A target elastic constant C11 among crystals that contain lutetium

Which of 11 crystals that contain lutetium reaches an elastic constant C11 of 102 GPa, within 5 GPa? PBEsol calculations in VASP test one candidate at a time.

The table lists the volume per atom of each candidate, as known from earlier calculations.

| candidate | volume per atom (Å³) |
|---|---|
| LuInO3 (R-3c) | 13.77 |
| LaLuO3 (P6_3/mmc) | 15.83 |
| LuNi2Si2 (I4/mmm) | 14.11 |
| LuScO3 (P3m1) | 11.55 |
| LuYV2O8 (I-4) | 11.43 |
| LuPO3 (R-3c) | 12.71 |
| Lu2AsPO8 (I-4m2) | 11.81 |
| LuSc3N (Pm-3m) | 18.91 |
| LuRh3B (Pm-3m) | 14.02 |
| LuScAlInO6 (R3) | 11.47 |
| LuBi2ClO4 (P4/mmm) | 16.07 |

Since a larger volume per atom has mostly meant a lower elastic constant C11 for crystals that contain lutetium in earlier results, the next candidate is picked by its volume per atom.

1. First up is LuScO3, at 288 GPa.
2. This is too high. The next candidate should have a larger volume per atom. LuBi2ClO4, at 16.07 Å³, gives 181 GPa.
3. The result is too high. Next comes LuSc3N, whose volume per atom is larger (18.91 Å³). It gives 105 GPa.

This crystal is the one the search was looking for.